To find the biaxial strain in the (001) plane at which the minimum optical phonon frequency of Al2NiRu (P4/mmm) comes to 147.00 cm⁻¹, give or take 0.70 cm⁻¹, I did a series of MACE-MPA-0 runs in MACE. Runs are possible at -1.6, -0.8, 0, +0.8 and +1.6 % and at no other settings.

I started at 0 %, which gives 150.96 cm⁻¹. The result is too high. I made a second run at -0.8 % to find the direction, and it gives 154.43 cm⁻¹. The linear estimate from the last two points is about +0.91 %. I ran the closest available setting, +0.8 %, and got 147.16 cm⁻¹. That is close enough to 147.00 cm⁻¹, so I ended the search here.